Which of 12 crystals that contain iron reaches a volume per atom of 9.75 Å³, within 0.10 Å³? r2SCAN calculations in VASP test one candidate at a time.

Already known for all candidates is the mean atomic mass:

| candidate | mean atomic mass (u) |
|---|---|
| MnFeNi9Pt (P4mm) | 70 |
| Fe2Ni (CdI2 type) | 57 |
| FeO (rock salt) | 36 |
| MnFeO3 (R3c) | 32 |
| BaFe2AsP (I4mm) | 71 |
| Fe2Ni9Pt (Cmmm) | 70 |
| TaFe3 (Fm-3m) | 87 |
| Fe3Pd (Cu3Au type) | 68 |
| FeNi (R-3m) | 57 |
| V2CrFe (Heusler) | 52 |
| GaFe (CsCl type) | 63 |
| Fe3Co2Ni7 (P-4m2) | 58 |

Among crystals that contain iron, those whose mean atomic mass is higher have mostly shown a larger volume per atom in earlier results. The search uses this as a guide.

First up is Fe2Ni, at 11.50 Å³. The result is too high. Next comes V2CrFe, whose mean atomic mass is lower (52 u). It gives 11.76 Å³. The result for V2CrFe moved away from the target, against the rule of thumb, so mean atomic mass is not all that counts. The search goes on. To come down, the next choice is FeO, whose mean atomic mass of 36 u is lower. It gives 9.70 Å³. That matches the target of 9.75 Å³, so this is the crystal sought, found after three runs.